Goal: a density of states near the Fermi level of 0.700 states/eV per atom, within 0.020 states/eV per atom, among 11 crystals that contain tungsten. The density of states near the Fermi level comes from PW91 calculations in SIESTA, one candidate at a time. The crystal structures had been relaxed with PBEsol before these calculations. For all candidates the mean atomic mass is known in advance:

| candidate | mean atomic mass (u) |
|---|---|
| HfWN2 (P-6m2) | 98 |
| TiWN2 (P-6m2) | 65 |
| Ta2W3 (Fmmm) | 183 |
| NbWMoSi6 (Fmm2) | 60 |
| WMoSi (half-Heusler) | 103 |
| HfWN2 (P4/mmm) | 98 |
| Zr2V2ReW (C2/m) | 109 |
| GaW3C (Pm-3m) | 127 |
| WMoC2 (P-3m1) | 76 |
| VWO5 (Amm2) | 45 |
| MnWC2 (Amm2) | 66 |

Earlier results for crystals that contain tungsten show that those with a higher mean atomic mass mostly have a higher density of states near the Fermi level. This guides the choice of the next candidate.

Zr2V2ReW is calculated first and gives 0.810 states/eV per atom. The result is above the target. I turn to a crystal with a lower mean atomic mass, WMoC2 (76 u), which gives 0.332 states/eV per atom. The last two results, on a straight line, call for a mean atomic mass near 101 u. WMoSi comes closest with 103 u and gives 0.712 states/eV per atom. The search is complete after three runs, since this crystal is the one that was looked for.